Matching a wanted density within a set of crystals that contain carbon

Which of 8 crystals that contain carbon has a density of 2.6 g/cm³, within 0.2 g/cm³? We calculate the density one candidate at a time with PBE in VASP 6.6.1. Below, each candidate appears with its mean atomic mass, which is already known.

```
candidate,structure,mean atomic mass (u)
NbCr3C4,C2/m,37
Si4C,Cm,25
Hf3Mo3CN5,P3m1,75
Ca2Hg2CS,P-6,88
Zn4C3,R-3m,43
TiTaVC2,R3m,61
ScPdC2,P4/nmm,44
MgHfOs2C4,P4mm,79
```

Among crystals that contain carbon, a higher mean atomic mass has mostly gone with a higher density in earlier results, and this guides which candidate we try. Candidate one: Zn4C3. Result: 5.6 g/cm³. The last value is too high. A lower mean atomic mass points to Si4C, at 25 u, which gives 2.6 g/cm³. This is the crystal we were looking for, so the search ends here.